At which share of Si replaced by Ge does the density of states near the Fermi level of HfCo2Si2 (I4/mmm) reach 0.48 states/eV per atom, within 0.01 states/eV per atom? Calculations with r2SCAN in VASP are used to answer this question. Calculations are available only at the following settings: 0, 25, 50, 75 and 100 %.

Starting at 25 % gives a value of 0.51 states/eV per atom.

Because the value is above the target and its trend is not yet known, the next run is placed at 0 %. It gives 0.48 states/eV per atom. With this result inside the tolerance, the search is complete after two runs.